This search looks for the share of Nb replaced by Mo that brings the mean nearest-neighbour distance of Ta2Nb3WC3N3 (P31m) to 2.179 Å, to within 0.001 Å, using rev-vdW-DF2 calculations in CP2K. The workflow accepts 0, 33.3, 66.7 and 100 % as settings and no others.

A first calculation at 66.7 % gives 2.172 Å. This is too low, and one run does not show which way to go. A second run at 0 % gives 2.184 Å. From the last two runs, a linear estimate places the target at about 28 %. At 33.3 %, the nearest setting available, the result is 2.179 Å. With this result inside the tolerance, the workflow finishes after three runs.